Screening crystals of space group Cmcm for a target maximum atomic spin moment

We searched among 9 crystals of space group Cmcm for one with a maximum atomic spin moment of 3.40 μB, within 0.10 μB, calculating the maximum atomic spin moment with PBE in VASP for one candidate at a time. Earlier calculations provide the mean nearest-neighbour distance for each candidate, and these values are collected in the following table.

```
candidate  mean nearest-neighbour distance (Å)
MgTiCl3                                 2.4907
Fe2Ni                                   2.4852
CoSO4                                   1.5747
FePO4                                   1.6105
Hf3Co2Si3                               2.4479
BaCoSO                                  2.2726
CePtSi2                                 2.5983
MgMn2O4                                 1.9465
LaTi2NbO7                               1.9778
```

Among crystals of space group Cmcm, earlier results indicate that a larger mean nearest-neighbour distance is mostly accompanied by a smaller maximum atomic spin moment. This relation was used to select the next candidate.

We began with BaCoSO, for which the calculation yields 2.34 μB. The value falls short of the target, and we therefore selected MgMn2O4, whose mean nearest-neighbour distance of 1.9465 Å is smaller. Its calculation gives 3.46 μB. For MgMn2O4, we obtain 3.46 μB, which meets the target, so no further candidates were calculated beyond the two runs already made.